## Adjusting biaxial strain in the (11-20) plane to reach a set density for AlN (wurtzite)

This section looks for the biaxial strain in the (11-20) plane at which the density of AlN (wurtzite) is 3.37 g/cm³, within 0.01 g/cm³. All runs use PBE+D3(BJ) in SIESTA. Calculations can be carried out only at the following settings: -4.5, -3, -1.5 and 0 %.

A first run at 0 % yields 3.25 g/cm³.
At this stage the value is too low. Given that stretching a crystal usually lowers its density, -3 % is the setting to try next, and it gives 3.38 g/cm³.
The target of 3.37 g/cm³ is met at -3 %, with 3.38 g/cm³, after two runs.